## Searching among crystals of space group R-3m for a target Sommerfeld coefficient

Using PBEsol+DMFT in w2dynamics, we calculate the Sommerfeld coefficient of 10 crystals of space group R-3m one at a time until one comes to 9.1 mJ/(K²·mol of atoms), within 0.1 mJ/(K²·mol of atoms). The crystal structures had been relaxed beforehand with a different method, r2SCAN. The DMFT results are for the paramagnetic state at 600 K.

We already have the quasiparticle mass enhancement for each candidate from previous calculations:

| candidate | mass enhancement |
|---|---|
| CoNi2RuSi8 | 1.06 |
| TiNbC2 | 1.06 |
| V4C3O | 1.32 |
| TaVC2 | 1.18 |
| ScVN2 | 1.61 |
| Ti2AlC | 1.10 |
| NiCuO2 | 3.68 |
| Ti2Co3Pt3 | 1.70 |
| TiNiSi4 | 1.13 |
| RhIr | 1.10 |

In earlier results for crystals of space group R-3m, candidates with a larger quasiparticle mass enhancement have mostly had a larger Sommerfeld coefficient, which points the search in a useful direction.

1. We start with Ti2Co3Pt3, whose Sommerfeld coefficient comes out as 3.4 mJ/(K²·mol of atoms).
2. To bring the value up, we pick NiCuO2, whose quasiparticle mass enhancement of 3.68 is larger. This yields 9.1 mJ/(K²·mol of atoms).

Since the result lies within the tolerance, this is the crystal sought and no further candidates need checking.